The share of Co replaced by Rh required for AlCo (CsCl type) to have a Debye temperature of 506 K, within a tolerance of 6 K, is found through a series of PET-OMAD-S calculations in UPET 0.3.1. Calculations are available only at the settings 0, 33.3, 66.7 and 100 %.

The search begins at 100 %, where the result is 488 K. The value from the first run, made at the end of the available range, is too low. The search accordingly moves to the settings that remain on one side, beginning with 66.7 %, which gives 503 K. This is within the tolerance, and the search ends after two runs.